# Search over biaxial strain in the (010) plane for a prescribed strain normal to the plane of SrAg4PbO4 (C2)

We sought the biaxial strain in the (010) plane at which the strain normal to the plane of SrAg4PbO4 (C2) reaches -2.335 %, within 0.500 %, using PBE calculations in the unnamed plane-wave code. Runs are available at -3, -1.5, +1.5 and +3 % and at no other settings.

A calculation at -3 % gives a value of 5.062 %. Because a crystal that is stretched in a plane usually gets thinner across it, a result that is too high points towards +1.5 %. The calculation at that setting gives -2.361 %. With the target of -2.335 % now matched within the tolerance, the search ends after two runs.